Which of the crystals that contain barium has the volume per atom we want

Finding which of the 11 crystals that contain barium has a volume per atom of 27.4 Å³, within 0.7 Å³, meant calculating the candidates one after the other, which I did with PBEsol in VASP. The mean atomic mass was known beforehand for all candidates, and I have listed it in the table below.

```
candidate      structure  mean atomic mass (u)
Ba2NbSbSe6         P-3m1                  96.3
BaSrCd2As4O14         P1                  44.2
BaMg2Pb           P4/mmm                  98.3
BaCaNb2O6          Fm-3m                  45.9
Ba4NbRuPb2O12     I4/mmm                  67.5
Ba3Mn2Se8           R-3m                  88.7
BaSrSn2S6           Imm2                  65.5
Ba4SeS3            Pm-3m                  90.6
BaLiP           P6_3/mmc                  58.4
BaPtSi             P2_13                 120.2
Ba3SnO4           I4/mmm                  74.3
```

Since earlier results for crystals that contain barium show that a higher mean atomic mass mostly comes with a larger volume per atom, I let this guide the choice.

To begin with I took BaSrSn2S6, which gave 24.4 Å³. Since the result was below the target, I moved to Ba3SnO4, with a higher mean atomic mass of 74.3 u, and got 19.3 Å³. The result for Ba3SnO4 moved away from the target, against the rule of thumb, so the mean atomic mass is clearly not all that counts. I carried on with the search from there. Since the result was below the target, I moved to BaMg2Pb, with a higher mean atomic mass of 98.3 u, and got 31.1 Å³. From a straight line through the last two results I estimated a mean atomic mass of about 90.8 u, and Ba4SeS3, at 90.6 u, was the closest one still untried. Its result was 32.6 Å³. Contrary to the rule of thumb, Ba4SeS3 took the value further from the target, which shows that the mean atomic mass does not decide everything. The search went on nonetheless. Since the result was above the target, I moved to Ba3Mn2Se8, with a lower mean atomic mass of 88.7 u, and got 27.4 Å³. This is therefore the crystal the search was meant to find, reached after five runs.